### Search over strain along [010] under uniaxial stress for a chosen density of WMo2Si6 (C222)

At which strain along [010] under uniaxial stress does the density of WMo2Si6 (C222) come to 7.627 g/cm³, within 0.010 g/cm³? Calculations with PBEsol in GPAW answer this. Results are available for -4.5, -3, -1.5 and 0 %, and nowhere in between.

The search opens with a run at 0 %, which gives 7.551 g/cm³. The value so far is too low. Since stretching a crystal usually lowers its density, the next run uses -1.5 %, which gives 7.623 g/cm³. That result is close enough to 7.627 g/cm³, and the search stops after two runs.